**Setting the minimum direct gap of SiO2 (P3_121) through the thickness of a film with (0001) faces**

For SiO2 (P3_121), the thickness of a film with (0001) faces is sought at which the minimum direct gap comes to 3.763 eV within 0.009 eV. The runs use PBEsol in Quantum ESPRESSO. Calculations are available only at the following settings: 7.3, 9.1, 10.9 and 12.7 Å.

The run at 7.3 Å comes first and gives 3.648 eV. Because the first setting lay at the limit of the range and the value came out too low, only one side is left to search. The run at 10.9 Å gives 3.803 eV. With the target between the values at 7.3 Å and 10.9 Å, the search moves to 9.1 Å, which gives 3.764 eV. This is within the tolerance, which ends the search after three runs.